This search uses PBEsol in VASP to find out at which biaxial strain in the (0001) plane the mean nearest-neighbour distance of TiSnC2 (R-3m) comes to 2.205 Å, within 0.002 Å. Runs can be done only at -3.6, -2.4, -1.2 and 0 %, and at no other settings.

First up is 0 %, giving 2.238 Å.

The current value is too high. It is known that stretching a crystal usually moves its atoms apart, so -2.4 % is the sensible next setting. It gives 2.213 Å.

By a linear estimate from the last two points, the target sits at about -3.2 %. The run at -3.6 %, the closest available, gives 2.201 Å.

The target of 2.205 Å lies between what -3.6 % and -2.4 % give, and those two are neighbours, so no setting remains to try. Neither result is within tolerance. The best available is -3.6 % with 2.201 Å, and linear interpolation suggests about -3.2 %.